Search over pressure for a target Fermi velocity of NbC (rock salt)

Wanted is the pressure at which the Fermi velocity of NbC (rock salt) comes to 8.16 ×10⁵ m/s, give or take 0.01 ×10⁵ m/s. The answer comes from calculations with PBE in CP2K. The available settings are limited to 0, 2.5, 5, 7.5 and 10 GPa.

The search starts at 0 GPa. The result is 8.01 ×10⁵ m/s. The first run used an end setting. Its result is too low. So the remaining candidates all lie on one side. The run at 2.5 GPa comes next. It yields 8.07 ×10⁵ m/s. The last step went the right way, but not far enough. The next run goes further, to 5 GPa. It gives 8.12 ×10⁵ m/s. Joined by a straight line, the last two runs reach the target at about 7.0 GPa. So the next run is at 7.5 GPa, the nearest setting available. It gives 8.18 ×10⁵ m/s. The target 8.16 ×10⁵ m/s is bracketed by two neighbouring settings, 5 GPa and 7.5 GPa. Both results lie outside the tolerance. So no setting is found. The closest is 7.5 GPa, which gives 8.18 ×10⁵ m/s. Linear interpolation suggests about 6.7 GPa.

All runs are listed below in the order they were made.

```
pressure (GPa)	mean Fermi velocity (×10⁵ m/s)
0	8.01
2.5	8.07
5	8.12
7.5	8.18
```